## SnS2 (CdI2 type): setting the band gap by adjusting the biaxial strain in the (0001) plane

To find the biaxial strain in the (0001) plane at which SnS2 (CdI2 type) has a band gap of 1.27 eV (within 0.02 eV), I did a series of PBE+D3 runs with SIESTA. The calculations can only be run at -1.6, -0.8, 0, +0.8 and +1.6 %.

I started at 0 %, which gave 1.12 eV. Too low, then, though from one point there's no telling which way to go. I therefore did a second run at -0.8 %, which came out at 1.20 eV. Fitting a straight line to the last two runs points to about -1.50 %. The run at -1.6 %, as close to that as the settings allow, gave 1.26 eV. That falls within the tolerance, so no further runs were needed.

In case it's useful, here is the full set of runs, in the order they were done.

| strain (%) | band gap (eV) |
|---|---|
| 0 | 1.12 |
| -0.8 | 1.20 |
| -1.6 | 1.26 |